Which value of the biaxial strain in the (010) plane gives MgZn7O8 (Pm) the wanted strain normal to the plane

Using PBE in VASP 6.6.1, we searched for the biaxial strain in the (010) plane at which MgZn7O8 (Pm) has a strain normal to the plane of -1.608 %, within 0.200 %. Only -1.6, -0.8, +0.8 and +1.6 % are available as settings for the runs.

The first run, at +0.8 %, gives -0.813 %. It is known that a crystal that is stretched in a plane usually gets thinner across it. The result so far was too high, so the next setting was +1.6 %. This gave -1.584 %. The target was -1.608 %, and this result is within the tolerance. The search ended after two runs.